Finding the biaxial strain in the (0001) plane that gives GaBO3 (R-3c) a chosen mean nearest-neighbour distance

Calculations with PBE in VASP 6.6.1 are used to find the biaxial strain in the (0001) plane at which the mean nearest-neighbour distance of GaBO3 (R-3c) comes to 1.5223 Å, within 0.0020 Å. Only the settings -3, -1.5, 0, +1.5 and +3 % are available for runs.

Starting at −3 %, the calculation gives 1.4962 Å. It is known that stretching a crystal usually moves its atoms apart. As the value obtained so far is too low, the search moves to 0 %, and the result there is 1.5142 Å. A linear estimate from the last two results places the target near +1.3 %, so the next run is at +1.5 %, the closest setting. It gives 1.5232 Å. This is close enough to the target to fall within the tolerance, and the search finishes with three runs.